### On the pressure required for a given maximum zone-centre phonon frequency without LO shift of B (R-3m)

At what pressure does the maximum zone-centre phonon frequency without LO shift of B (R-3m) reach 1239.7 cm⁻¹, to within 3.0 cm⁻¹? This question is addressed here by calculations with PBEsol in GPAW. The set of settings at which calculations were possible is limited to 0, 2.5, 5, 7.5 and 10 GPa.

The search begins at 0 GPa, where the value obtained is 1185.3 cm⁻¹. A value that is too low at an extreme setting leaves only one direction open. Accordingly, 2.5 GPa was examined next, and it gave 1199.4 cm⁻¹. On a linear estimate from the last two points, the target should be reached at roughly 9.6 GPa. At 10 GPa, the nearest setting available, the calculation gives 1239.4 cm⁻¹. The result is therefore within the tolerance, and the search concludes.